The question was which of 10 crystals that contain calcium reaches an elastic constant C13 of 36.3 GPa within 4.0 GPa, and we answered it by calculating one candidate at a time with SevenNet-l3i5+D3(BJ) in SevenNet. Earlier calculations give the formation energy of each candidate, listed below.

| candidate | formation energy (eV/atom) |
|---|---|
| CaLiGaAs2 (P3m1) | -0.7952 |
| Ca2I3Br (P3m1) | -2.0213 |
| CaPb2I6 (P3m1) | -1.2631 |
| Ca4PdS6 (R-3c) | -1.6498 |
| BaCaHf2O6 (P4/mmm) | -3.4078 |
| Sr2Ca2BiSbO (I4mm) | -1.6723 |
| BaCaSn2O6 (P4/mmm) | -2.2523 |
| CaIn2Te4 (I-4) | -0.5868 |
| Ca2TaAlO6 (P4/mmm) | -3.0811 |
| Ca2TiSiO6 (P4/mmm) | -3.0520 |

For crystals that contain calcium, earlier results show a lower elastic constant C13 mostly where the formation energy is higher, so this trend guides the search. The search began with Ca2TaAlO6, with a result of 101.5 GPa. The result exceeds the target, so the next choice was Ca4PdS6, with its higher formation energy of -1.6498 eV/atom. It gives 37.9 GPa. The result falls within the tolerance, so this is the crystal the search was looking for.